This page records a search for the pressure at which the density of AuSn (NiAs type) comes to 11.41 g/cm³, with a tolerance of 0.01 g/cm³. All runs use PBE+D3(BJ) in CP2K. Only the settings 0, 0.5, 1, 1.5 and 2 GPa are available for runs.

The first run, at 1.5 GPa, gives 11.53 g/cm³.

So far the result is too high, and we know that pressure raises the density. That points to 1 GPa as the next setting. It gives 11.47 g/cm³.

The linear estimate based on the last two results is about 0.50 GPa, so the next run is at 0.5 GPa, the nearest available setting. It gives 11.41 g/cm³.

That is close enough to the target of 11.41 g/cm³, and the search stops after three runs.